Birefringence of PbTiO3 (P4mm) as a function of strain along [001] under uniaxial stress

We determine, with PBE in VASP, the strain along [001] under uniaxial stress at which PbTiO3 (P4mm) attains a birefringence of -0.0606 to within 0.0008. Calculations are available only at -0.8, 0, +0.8 and +1.6 %.

A first calculation at 0 % yields -0.0648. Since the result is too low and a single run fixes no direction, +1.6 % is tried next and gives -0.0550. Linear estimation puts the target at about +0.69 %. The nearest setting available is +0.8 %, giving -0.0609. This is within tolerance, and the search ends.